Which of the crystals of three elements meets a target effective hole mass

The aim is to find, among 10 crystals of three elements, one with an effective hole mass of 0.36 mₑ, within 0.04 mₑ. Candidates are calculated one by one with PW91 in GPAW. The crystal structures were relaxed beforehand with r2SCAN.

For each candidate, the minimum direct gap from earlier calculations is as follows:

| candidate | minimum direct gap (eV) |
|---|---|
| ScInO3 (R32) | 3.17 |
| CdSnO2 (P2_1/m) | 1.08 |
| ZrSiC2 (P3m1) | 0.90 |
| MgGeAs2 (Pna2_1) | 0.74 |
| Zn2SeS (P3m1) | 1.42 |
| MgGeN2 (Pna2_1) | 2.88 |
| ScAlN2 (Cm) | 2.65 |
| ZnSiN2 (P3m1) | 0.75 |
| HfSiC2 (P3m1) | 1.37 |
| Zn2TeSe (P3m1) | 0.52 |

For crystals of three elements, earlier results show minimum direct gap and effective hole mass mostly rising together. A larger minimum direct gap therefore points to a larger effective hole mass. Candidate one is HfSiC2, at 0.94 mₑ. The value exceeds the target, which points to a smaller minimum direct gap. Zn2TeSe, with 0.52 eV, gives 0.22 mₑ. A straight line through the last two results puts the target at a minimum direct gap of about 0.69 eV. Of the remaining candidates, MgGeAs2 comes nearest, at 0.74 eV, and gives 0.17 mₑ. For MgGeAs2, the result moved away from the target. The minimum direct gap is only a rough guide, and another candidate comes next. A larger minimum direct gap should raise the result, so CdSnO2 (1.08 eV) follows and gives 0.90 mₑ. A linear estimate gives a minimum direct gap of about 0.83 eV for the target. Among those left, ZrSiC2 with 0.90 eV is closest, and its value is 0.38 mₑ. The search ends here. This crystal meets the target of 0.36 mₑ.